Target: a density of states near the Fermi level of 0.7 states/eV per atom, within 0.1 states/eV per atom. Candidates: 10 crystals of space group Cmmm. I calculate them one by one with LDA, in GPAW 26.7.0. I relaxed all crystal structures with PBE+D3(BJ) before these calculations.

Known mean atomic mass for all candidates:

| candidate | mean atomic mass (u) |
|---|---|
| OsI2F2 | 96 |
| OsI2Cl2 | 103 |
| AlAuH4 | 38 |
| ScAuH4 | 41 |
| SiPbN2F2 | 50 |
| OsI2Br2 | 121 |
| InAuH4 | 53 |
| GaAuBr4 | 98 |
| GaAuH4 | 45 |
| TiSiN2F2 | 24 |

I rely on a trend seen in earlier results for crystals of space group Cmmm: a higher mean atomic mass usually means a higher density of states near the Fermi level.

I start with InAuH4. Its density of states near the Fermi level comes out at 0.1 states/eV per atom. That is below the target. Next is OsI2Cl2, with a higher mean atomic mass of 103 u. Result: 0.9 states/eV per atom. Linear estimate: the target lies near a mean atomic mass of 90 u. The closest remaining candidate is OsI2F2 (96 u), which gives 0.7 states/eV per atom. This crystal meets the target. Done after three runs.